### Finding a target band gap for SnPbSe2 (Amm2) by varying the strain along [010] under uniaxial stress

At which strain along [010] under uniaxial stress does the band gap of SnPbSe2 (Amm2) reach 0.683 eV, within 0.009 eV? We answer this with calculations using r2SCAN+rVV10 in VASP 6.6.1. Runs are available at -1, 0, +1 and +2 % and at no other settings.

The first run, at 0 %, gives 0.601 eV. Since the value is too low and one run gives no direction, we probe at +2 %. This gives 0.711 eV. Since 0 % and +2 % bracket the target, the next run goes in between, at +1 %. The result is 0.679 eV. This is within the tolerance of the target, so the search ends here after three runs.

The runs described so far are summarised below, in the order in which they were done.

| strain (%) | band gap (eV) |
|---|---|
| 0 | 0.601 |
| 2 | 0.711 |
| 1 | 0.679 |